Sought: the pressure at which NaMnPO4 (Pnma) has a lattice parameter b of 6.1862 Å, within 0.0090 Å. Calculated with r2SCAN in the unnamed plane-wave code. The available settings are limited to 0, 3, 6, 9 and 12 GPa.

Starting at 0 GPa gives 6.3326 Å. So far the result is too high, and because pressure usually shortens the lattice parameters, the search moves to 6 GPa: 6.2117 Å. Not far enough yet. A run further on, at 9 GPa, yields 6.1683 Å. The search ends without a match. The results for 6 GPa and 9 GPa, which are neighbours, bracket 6.1862 Å, yet both fall outside the tolerance. The closest is 9 GPa at 6.1683 Å, and linear interpolation puts the target near 7.8 GPa.